Which of the films with (110) faces that contain copper has the wanted work function?

We looked for a crystal among 8 films with (110) faces that contain copper whose work function is 4.46 eV, with a tolerance of 0.02 eV. Each candidate was calculated in turn with PBE in GPAW. We start from the mean nearest-neighbour distances of the candidates, which were calculated before:

| candidate | crystal structure | film | mean nearest-neighbour distance (Å) |
|---|---|---|---|
| ZnNi2Cu(110) | Heusler | 4.0 Å | 2.449 |
| Al2Cu(110) | Immm | 6.8 Å | 2.686 |
| ZnCu(110) | CsCl type | 6.3 Å | 2.550 |
| Al2NiCu(110) | P4/mmm | 8.3 Å | 2.493 |
| Fe2NiCu(110) | P4/mmm | 7.1 Å | 2.465 |
| AlCu(110) | – | 10 Å, Al at the surface | 2.601 |
| CuSn4(110) | Ccce | 8.5 Å | 2.704 |
| Cu(110) | fcc | 3.9 Å | 2.480 |

Our choice was guided by earlier results for films with (110) faces that contain copper, where those with a larger mean nearest-neighbour distance mostly have a smaller work function. The first candidate is ZnCu(110), and its work function comes out as 4.58 eV. This is higher than we want, so we went to AlCu(110), whose mean nearest-neighbour distance of 2.601 Å is larger. We get 4.45 eV. So this is the crystal we were looking for.